## Biaxial strain in the (001) plane as a handle on the band gap of SrTiO3 (cubic perovskite)

For SrTiO3 (cubic perovskite), the task is to tune the biaxial strain in the (001) plane until the band gap is 1.75 eV to within 0.01 eV. The calculations were done with PBE in Quantum ESPRESSO. The crystal structures were relaxed beforehand with a different method, PBEsol. Only 0, +1, +2 and +3 % are available as settings for the runs, so intermediate values can't be checked directly.

The first setting tried is 0 %, which gives 1.90 eV.

That first value was too high, and because it came from the setting at the edge of the range, there's just one direction left to try. +2 % came next and gave 1.80 eV.

Going by a straight line through the previous two points, the target should be near +3.0 %. At +3 %, the nearest setting on offer, the result is 1.75 eV.

That's within the tolerance, so the search is done.